Screening crystals with the rutile structure by mean nearest-neighbour distance

Among 15 crystals with the rutile structure, the task is to find one with a mean nearest-neighbour distance of 1.9147 Å, within 0.0300 Å. Candidates were run with PET-MAD-S 1.6+D3(BJ) in UPET 0.3.1, one by one. The mean atomic mass of every candidate is already known and is listed below.

```
candidate,mean atomic mass (u)
HgF2,80
CS2,25
MgF2,21
ZnF2,34
RuSn2,113
CaF2,26
MgCl2,32
CdF2,50
SiO2,20
HfO2,70
SnO2,50
TiO2,27
SrF2,42
GeO2,35
MgH2,9
```

Within crystals with the rutile structure, the mean atomic mass and the mean nearest-neighbour distance have mostly risen together in earlier results: a higher mean atomic mass, a larger mean nearest-neighbour distance. That helps decide where to look. The first candidate is CdF2, whose mean nearest-neighbour distance comes out at 2.2034 Å. That is too high, so a crystal with a lower mean atomic mass comes next: MgF2, with a mean atomic mass of 21 u. It gives 1.9684 Å. A linear estimate from the last two results points to a mean atomic mass near 14 u. The closest remaining candidate is MgH2, at 9 u, which yields 1.9081 Å. MgH2 meets the target with 1.9081 Å, after three runs.